### Search over pressure for a target volume per atom of B3Sb2N5 (R3m)

For B3Sb2N5 (R3m), the question was at which pressure its volume per atom would equal 9.07 Å³, within 0.04 Å³. It was answered with PBEsol calculations run in VASP 6.6.1. The calculations could be set up only at the following settings: 0, 2.5, 5 and 10 GPa.

The first calculation was done at 0 GPa and gave 9.44 Å³. At this point the result was too high. It is known that pressure lowers the volume per atom, so the search moved to 2.5 GPa. This gave 9.31 Å³. A straight line through the last two runs reached the target at about 7.1 GPa. The nearest available setting was 5 GPa, which gave 9.20 Å³. From the last two runs, a linear estimate placed the target near 8.0 GPa. The closest setting that could be used was 10 GPa, where the value was 8.99 Å³. Between the adjacent settings 5 GPa and 10 GPa, the result passed through 9.07 Å³ without either value landing within the tolerance. The recorded best was 10 GPa, with 8.99 Å³. On a straight line between the two results, the target would be reached at about 8.1 GPa.